**The thickness of a film with (11-20) faces needed for a target mean nearest-neighbour distance in AlBP2 (R3m)**

The question for this entry: at which thickness of a film with (11-20) faces does the mean nearest-neighbour distance of AlBP2 (R3m) reach 2.044 Å, within 0.003 Å? We answer it with MACE-MPA-0 calculations in MACE. Only 3.5, 5.3, 7 and 8.8 Å are available as settings for a run.

Starting point: 7 Å, which gives 2.037 Å.

We are below the target and do not yet know which way to move. So the next run is at 3.5 Å, which gives 1.978 Å.

The last step went the wrong way, so we go to the other side, to 8.8 Å. It gives 2.044 Å.

The result lies within the tolerance, and we stop the search at this point.